## Selection of a crystal by effective electron mass from crystals that contain cadmium

Which of 13 crystals that contain cadmium has an effective electron mass of 0.140 mₑ within 0.010 mₑ is determined by GLLB-SC calculations in GPAW 26.7.0, one candidate at a time. The calculations use structures relaxed with PBE. From earlier calculations, the candidates have the following band gaps.

```
candidate,structure,band gap (eV)
Zn3CdS4,P3m1,2.805
CdPbSeS,P3m1,2.078
Cd4SeS3,P-43m,1.945
Cd4Te2SeS,Pm,0.943
ZnCdHgTe3,P3m1,0.396
Zn3CdSe2S2,P3m1,1.590
MgCd2HgTe4,Cm,1.297
MgCdS2,R-3m,2.839
CdS,P6_3mc,2.270
Zn2CdHgTe4,Cm,0.740
MgCdC2O6,R-3,6.152
BeCd2SeS2,P3m1,2.082
ZnCdBi4S8,I-4,2.268
```

Among crystals that contain cadmium, a larger band gap has mostly gone with a larger effective electron mass in earlier results. The search uses this as a guide.

1. First, MgCd2HgTe4 is calculated: 0.096 mₑ.
2. This is too low, so a crystal with a larger band gap is next: Zn3CdSe2S2, at 1.590 eV. It gives 0.141 mₑ.

The result is within tolerance, and the search ends with this crystal after two runs.